This search concerns Al3Co2Ag (Cm). We want the pressure at which its mean nearest-neighbour distance is 2.440 Å, within 0.001 Å. All runs use SevenNet-0 in SevenNet. The available settings are 0, 1.5, 3 and 4.5 GPa. No other values can be used.

The first run is at 1.5 GPa. It gives 2.448 Å. The current value is too high. Because pressure usually brings the atoms closer together, the next setting is 4.5 GPa. This run gives 2.432 Å. A straight line through the last two runs reaches the target at about 3.0 GPa. The nearest available setting is 3 GPa. It gives 2.440 Å. This is close enough to 2.440 Å. We stop after three runs.